## Films with (010) faces that contain copper screened by surface energy

Of 12 films with (010) faces that contain copper, one with a surface energy of 1.29 J/m², within 0.04 J/m², is sought. Each candidate is calculated in turn with EAM in LAMMPS.

Values of mean nearest-neighbour distance from earlier calculations are as follows.

```json
[
  {"candidate": "Al2Cu(010)", "crystal structure": "Cmmm", "film": "11.6 Å", "mean nearest-neighbour distance (Å)": 2.609},
  {"candidate": "Co3NiCu(010)", "crystal structure": "Imm2", "film": "5.3 Å", "mean nearest-neighbour distance (Å)": 2.485},
  {"candidate": "NiCu5(010)", "crystal structure": "Cmmm", "film": "21.2 Å", "mean nearest-neighbour distance (Å)": 2.533},
  {"candidate": "Co9Cu(010)", "crystal structure": "Amm2", "film": "18.8 Å", "mean nearest-neighbour distance (Å)": 2.487},
  {"candidate": "CuAu(010)", "crystal structure": "C2/m", "film": "13.7 Å", "mean nearest-neighbour distance (Å)": 2.652},
  {"candidate": "TiCu2Mo(010)", "crystal structure": "Pmn2_1", "film": "9.6 Å", "mean nearest-neighbour distance (Å)": 2.578},
  {"candidate": "CoCu5Pt(010)", "crystal structure": "Cm", "film": "5.2 Å", "mean nearest-neighbour distance (Å)": 2.490},
  {"candidate": "CoCuAg(010)", "crystal structure": "P2_1/m", "film": "5.4 Å", "mean nearest-neighbour distance (Å)": 2.514},
  {"candidate": "CoNiCu(010)", "crystal structure": "Imm2", "film": "9.0 Å", "mean nearest-neighbour distance (Å)": 2.499},
  {"candidate": "Al2CuAg2(010)", "crystal structure": "Immm", "film": "3.9 Å", "mean nearest-neighbour distance (Å)": 2.723},
  {"candidate": "Al3Cu(010)", "crystal structure": "C2/m", "film": "8.4 Å", "mean nearest-neighbour distance (Å)": 2.683},
  {"candidate": "Al7Cu(010)", "crystal structure": "Cmmm", "film": "5.8 Å", "mean nearest-neighbour distance (Å)": 2.632}
]
```

In earlier results for films with (010) faces that contain copper, the surface energy is mostly lower where the mean nearest-neighbour distance is larger. This is used to select among the candidates. Starting with TiCu2Mo(010), the surface energy comes out as 1.35 J/m². Too high, so a crystal with a larger mean nearest-neighbour distance is next: Al7Cu(010), with mean nearest-neighbour distance 2.632 Å. It gives 1.08 J/m². The last two results, joined by a straight line, place the target near a mean nearest-neighbour distance of 2.590 Å. Al2Cu(010), with 2.609 Å, comes nearest and gives 1.30 J/m². The target is 1.29 J/m², and this crystal meets it. Total: three runs.